Among 13 crystals that contain arsenic, which one has an effective hole mass of 3.14 mₑ, to within 0.06 mₑ? Each candidate is calculated in turn with PBE+D3(BJ), using the unnamed code. Earlier calculations have already provided the minimum direct gap for all the candidates, which are listed here.

| candidate | structure | minimum direct gap (eV) |
|---|---|---|
| Al2SbAs | P3m1 | 0.370 |
| NbAsS4 | I-4 | 0.497 |
| SiGe5AsP5 | Cm | 0.400 |
| As2S3 | C2/m | 1.022 |
| AsPO4 | Pnma | 4.907 |
| SrPbAsBr | Pmm2 | 1.108 |
| LiAsI4 | C2/m | 1.482 |
| TiAsCl | P3m1 | 0.885 |
| LuTlAsCl | R3m | 2.324 |
| Sb2AsI2Cl | Pmc2_1 | 0.670 |
| LiAsO2 | P3m1 | 2.332 |
| As4S3O3 | C2 | 2.326 |
| CaAsTe3 | R-3 | 0.862 |

For crystals that contain arsenic, previous calculations suggest that the minimum direct gap and the effective hole mass tend to rise together. We choose the next candidate on that basis.

The search begins with Al2SbAs, for which the result is 0.24 mₑ. The result is below the target, so we move to a crystal with a larger minimum direct gap. We choose AsPO4 (4.907 eV), which gives 3.14 mₑ. This crystal meets the requirement, so no further candidates need to be checked.